The question addressed here is what pressure gives Sn (diamond) a mean nearest-neighbour distance of 2.795 Å, within 0.002 Å. It is answered by a sequence of GFN1-xTB calculations in tblite. Calculations are available only at the following settings: 0, 0.5, 1, 1.5 and 2 GPa.

At 1 GPa, the initial calculation yields 2.802 Å. So far the result is too high. It is known that pressure usually brings the atoms closer together. The search therefore moves to 2 GPa, which yields 2.787 Å.

A straight line through the last two runs reaches the target at about 1.47 GPa. The nearest available setting is 1.5 GPa, which gives 2.795 Å. With this result inside the tolerance, the search is complete after three runs.